At which pressure does the lattice parameter c of Si7Ge (Amm2) reach 10.82 Å, within 0.01 Å? We answer this with PBEsol calculations in GPAW. Keep in mind that runs exist for 0, 1.5, 3, 4.5 and 6 GPa only.

We start at 4.5 GPa and get 10.76 Å. We move to 1.5 GPa, since the value so far is too low and pressure usually shortens the lattice parameters. This run gives 10.87 Å. Fitting a straight line through the last two runs gives about 2.9 GPa for the target. The next run is therefore at 3 GPa, the nearest available setting, and gives 10.82 Å. This lies within the tolerance of the target, so no further runs are needed.

For reference, the following table collects every run from this section in the order they were done.

<table>
<tr><th>pressure (GPa)</th><th>c (Å)</th></tr>
<tr><td>4.5</td><td>10.76</td></tr>
<tr><td>1.5</td><td>10.87</td></tr>
<tr><td>3</td><td>10.82</td></tr>
</table>